Protocol: finding a chosen volume per atom within a set of crystals of space group C222

The task is to find, among 9 crystals of space group C222, one with a volume per atom of 11.794 Å³ ± 0.800 Å³. Candidates are calculated one after another with r2SCAN in VASP. The mean atomic mass of each candidate is already known and is listed below.

```
candidate     mean atomic mass (u)
TaNbV2O8                      42.0
Zn6Te4SeS                     84.5
Hg6Te4SeS                    152.1
Cd6Te4SeS                    108.0
Zn3Te2Se                      88.4
Sn5Pb3                       151.9
Al2GaN3                       27.6
Ti2NbMoO8                     34.4
AlGaIn4Bi4P2                 121.2
```

A guide for the search comes from earlier results for crystals of space group C222. Within this group, a higher mean atomic mass mostly goes with a larger volume per atom.

Hg6Te4SeS is calculated first, and its volume per atom is 32.890 Å³.

Because the last result exceeds the target, TaNbV2O8 is taken next for its lower mean atomic mass of 42.0 u. Its result is 12.178 Å³.

With this the search is complete. This crystal meets the target of 11.794 Å³ within the tolerance.